The pressure at which the volume per atom of GaBSbP (P3m1) equals 18.628 Å³ within 0.050 Å³ is sought. Calculations are carried out with r2SCAN in VASP 6.6.1. No setting other than 0, 1.5, 3 and 6 GPa can be used in a run.

The first run is made at 0 GPa and gives 19.230 Å³. The value obtained so far is too high. Since pressure lowers the volume per atom, the next run is made with 3 GPa, which gives 18.654 Å³. This result is accepted as within the tolerance, and the search is concluded.